### Screening crystals of two elements for a chosen density

Which of 12 crystals of two elements has a density of 13.45 g/cm³, within 0.30 g/cm³? To answer this, the density was calculated one candidate at a time using PBEsol in the unnamed code. The mean atomic mass of every candidate is already known and is listed in the table below.

\begin{tabular}{lr}
\hline
candidate & mean atomic mass (u) \\
\hline
Na3Bi (P6\_3/mmc) & 69.5 \\
MoS (CsCl type) & 64.0 \\
Sn4Pt (Ccce) & 134.0 \\
PdTe (NiAs type) & 117.0 \\
InSb (P4/mmm) & 118.3 \\
TaAs (I4\_1md) & 127.9 \\
Ni3Si (Amm2) & 51.0 \\
AuW (zinc blende) & 190.4 \\
MoP2 (Cmc2\_1) & 52.6 \\
GaN (Pm-3n) & 41.9 \\
BaS (P4/nmm) & 84.7 \\
Sn3O4 (P2\_1/m) & 60.0 \\
\hline
\end{tabular}

Among crystals of two elements, previous results suggest that when the mean atomic mass is higher, the density is mostly higher too, so this relation was used to select candidates.

I started with Sn3O4, and its density comes out as 5.57 g/cm³.

The result is too low, which points to a higher mean atomic mass. The next candidate is therefore AuW, with a mean atomic mass of 190.4 u, and it gives 13.33 g/cm³.

This value is sufficiently close to the target, so this crystal is the one the search was aiming for.